## Finding the biaxial strain in the (0001) plane that gives NaScO2 (R-3m) a chosen minimum optical phonon frequency

We want the biaxial strain in the (0001) plane that brings the minimum optical phonon frequency of NaScO2 (R-3m) to 172.2 cm⁻¹, to within 0.9 cm⁻¹. Calculations with PBEsol in VASP are used to find it. Calculations are available only at the following settings: -1.5, 0, +1.5 and +3 %.

The first run, at 0 %, gives 166.4 cm⁻¹. This is below the target, and one run does not show which way to go, so a second run is made at -1.5 %. It gives 172.2 cm⁻¹. That is close enough to 172.2 cm⁻¹ to fall within the tolerance, and the search stops after two runs.